RuMoN2 (R-3m) and pressure: a step-by-step search for a wanted lattice parameter a

The task is to find the pressure at which RuMoN2 (R-3m) has a lattice parameter a of 3.1532 Å, give or take 0.0009 Å. We use PBEsol in VASP 6.6.1 and try one setting after another. Only 0, 2, 4, 6 and 8 GPa are available as settings for the runs, and any answer must be chosen from among them.

We begin with a first run at 0 GPa, which gives 3.1666 Å. With a value that is too high, we can use what physics tells us to pick the next setting. In this case pressure usually shortens the lattice parameters, which points toward 2 GPa, and that setting gives 3.1618 Å.

Using a straight line through the last two points, we estimate that the target lies at about 5.6 GPa. The run at 6 GPa, the nearest available setting, yields 3.1526 Å. This is close enough to 3.1532 Å to count as a match, so no further runs are needed. In total we made three runs.